Point defects in crystals that contain germanium: locating a crystal with a prescribed defect formation energy

We searched 16 point defects in crystals that contain germanium for a crystal whose defect formation energy equals 5.620 eV to within 0.200 eV, calculating one candidate at a time with PET-MAD-S 1.6 in UPET. For each candidate, the maximum shift of a host atom was already available from earlier calculations and is listed here.

```
candidate,crystal structure,defect,max. shift of a host atom (Å)
Si3Ge2C,I-4m2,"Si-on-Ge antisite, cell of 30 atoms",0.1
SiGe2Sn,P-4m2,"Si interstitial, cell of 33 atoms",0.1
Si4Ge,Cm,"Cu interstitial, cell of 31 atoms",0.1
Si2Ge2SnC,P3m1,"Si vacancy (next to 4 Ge), cell of 23 atoms",0.3
Si2GeC,Pmn2_1,"Si-on-C antisite, cell of 32 atoms",0.3
SiGe2SnO8,C2,"Sn interstitial, cell of 25 atoms",0.7
Si7Ge,R3,"Ge vacancy, cell of 31 atoms",1.2
Si3GeSn,R3m,"Si vacancy (site 1 of 6), cell of 29 atoms",1.6
Ti5Ge3,P6_3/mcm,"H interstitial, cell of 33 atoms",0.0
Ir4SiGe3,R3,"Si-on-Ge antisite, cell of 32 atoms",0.1
Si14GeSn,P-42m,"Si vacancy (site 4 of 5), cell of 31 atoms",1.2
SnGeSiC,P6_3mc,"Si-on-Sn antisite, cell of 32 atoms",0.2
Si2GeSnC2,P3m1,"Sn interstitial, cell of 25 atoms",2.2
Zr5TaGe4,P4/m,"Ge interstitial, cell of 31 atoms",0.5
SiGeSn2,P3m1,"H interstitial, −0.75% biaxial strain in the (0001) plane, cell of 37 atoms",0.5
Ge7Sn5,C2,"Ge-on-Sn antisite (site 2 of 3), cell of 24 atoms",0.2
```

Among point defects in crystals that contain germanium, earlier results showed that the defect formation energy was mostly higher where the maximum shift of a host atom was larger, and candidates were chosen accordingly.

1. For the Cu interstitial in Si4Ge, the first crystal calculated, the result was 1.697 eV.
2. The result was too low, so a crystal with a larger maximum shift of a host atom was chosen next: the Si vacancy in Si3GeSn, with a maximum shift of a host atom of 1.6 Å. It gave 3.014 eV.
3. Since the value fell short of the target, the next candidate had a larger maximum shift of a host atom. This was the Sn interstitial in Si2GeSnC2 (2.2 Å), which gave 5.619 eV.

The calculation for the Sn interstitial in Si2GeSnC2 gave 5.619 eV, which met the target of 5.620 eV.